Searching over the share of O replaced by S for a target volume per atom in ZnO (rock salt)

The task is to find the share of O replaced by S at which ZnO (rock salt) has a volume per atom of 11.45 Å³, within 0.30 Å³. The calculations are carried out with PET-OMAD-S in UPET. Calculations are possible at 0, 25, 50, 75 and 100 %, but not at any setting in between.

Starting at 100 %, we obtain 15.80 Å³.

At the extreme setting the value is too high. With no setting further out to try, the search has to continue on the opposite side, and 50 % is the next candidate. Its result is 12.91 Å³.

From a straight line through the two most recent points, the target lies near 25 %. At 25 %, the nearest available setting, the result is 11.33 Å³.

That is within the tolerance, so the search finishes after three runs.